Adjusting the biaxial strain in the (110) plane to set the volume per atom of GeO2 (rutile)

The question was at which biaxial strain in the (110) plane the volume per atom of GeO2 (rutile) would reach 9.107 Å³, within 0.010 Å³. Calculations with rigid-ion Morse in LAMMPS 22 Jul 2025 were used to answer it. Calculations could be performed at -2.25, -1.5, -0.75 and 0 %, and at these settings alone.

The value obtained in the first run, at 0 %, was 9.404 Å³. The current result was too high. As stretching a crystal usually gives it more volume, the setting was moved to -0.75 %, where the value came out at 9.305 Å³. The last two runs, joined by a straight line, pointed to about -2.25 %. The next run was therefore made at -2.25 %, the nearest setting available, and gave 9.112 Å³. This lay within the tolerance of the target, and the search ended there after three runs.

The entries in the table below follow the sequence in which the calculations were performed.

```json
[
  {"strain (%)": 0, "volume per atom (Å³)": 9.404},
  {"strain (%)": -0.75, "volume per atom (Å³)": 9.305},
  {"strain (%)": -2.25, "volume per atom (Å³)": 9.112}
]
```